### Finding a crystal with a wanted Young's modulus among crystals that contain zirconium

Among 14 crystals that contain zirconium, we want one with a Young's modulus of 233 GPa, accepting a deviation of up to 9 GPa. The candidates are run one by one with PET-MAD-S 1.6 in UPET 0.3.1. Below are the values of volume per atom for all candidates, as obtained in earlier calculations.

| candidate | structure | volume per atom (Å³) |
|---|---|---|
| Zr2TiWSi8 | C222 | 14.988 |
| Zr3HfN4 | R-3m | 12.041 |
| MgZrN2 | P3m1 | 12.706 |
| ZrHf3Si4 | Pm | 17.124 |
| Zr2N2O | I4/mmm | 17.793 |
| Zr3VRu3Si2 | P-62m | 16.229 |
| ZrRu3N4 | C2/m | 10.190 |
| Zr2VCN2 | P3m1 | 11.247 |
| ZrAlAg | Imma | 18.041 |
| ZrAlB4 | Pmmm | 9.652 |
| ZrSi3Ge4 | Pm | 19.434 |
| ZrNb3N4 | R-3m | 11.129 |
| Zr3TiN2 | Pm | 15.128 |
| ZrSi3Ge2C2 | P3m1 | 15.029 |

We let earlier results guide the search. For crystals that contain zirconium, those with a larger volume per atom have mostly shown a lower Young's modulus. A first run for ZrSi3Ge4 yields 91 GPa. Since the value is too low, we picked MgZrN2, which has a smaller volume per atom of 12.706 Å³. The result is 189 GPa. A linear estimate from the two most recent results gives a volume per atom of about 9.685 Å³. The nearest remaining crystal is ZrAlB4, with 9.652 Å³, and it gives 267 GPa. A straight line through the last two results puts the target at a volume per atom of about 10.983 Å³. Of the remaining candidates, ZrNb3N4 (11.129 Å³) comes nearest, and it gives 232 GPa. This crystal meets the target within the tolerance, so no further candidates were needed after four runs.